Here is how I searched the 10 crystals that contain sodium for one with a minimum direct gap of 3.863 eV, to within 0.200 eV. Each minimum direct gap was calculated separately with G0W0@PBE in VASP. The crystal structures themselves had been relaxed beforehand with PBEsol.

Below is a table of the candidates with their mean atomic mass, known in advance.

```
candidate     structure  mean atomic mass (u)
CsNaF2           P4/mmm                 48.47
NaI           rock salt                 74.95
Na2YTe2F           Cmmm                 68.18
NaTlO            P6_3mc                 81.12
NaH           rock salt                 12.00
Na2SnAs2S6          P-3                 46.08
NaSbTeSe            R3m                 87.83
NaBr        zinc blende                 51.45
NaNbSe2        P6_3/mmc                 68.46
Cs2NaYCl6         Fm-3m                 59.04
```

The choice was guided by earlier results for crystals that contain sodium, where those with a higher mean atomic mass mostly have a smaller minimum direct gap.

My first choice was NaI, and its minimum direct gap turned out to be 5.799 eV. Since the result was above the target, I moved to NaSbTeSe, with a higher mean atomic mass of 87.83 u, and got 1.704 eV. The last two results, joined by a straight line, point to a mean atomic mass of about 81.04 u. Among the remaining crystals NaTlO is closest, with 81.12 u, and it gave 2.138 eV. The short answer is that we did not find it. Everything we have computed points to a mean atomic mass between 74.95 u and 81.12 u, and the rule guiding the search says the same, yet no remaining candidate sits in that interval. Across all three runs, the result that came closest was that of NaTlO, with 2.138 eV.